At which thickness of a film with (110) faces does the mean nearest-neighbour distance of NiPt (P4/mmm) come to 2.5790 Å, within 0.0010 Å? We answer this with vdW-DF-cx calculations in SIESTA 5.4.2. Calculations are available only at 5.7, 9.5, 13.3 and 17.1 Å.

We begin at 5.7 Å, which gives 2.5726 Å.

At the extreme setting the first result was too low, which leaves settings on one side only. The next run, at 9.5 Å, gave 2.5789 Å. The target of 2.5790 Å is thus met within the tolerance, and the search stops here.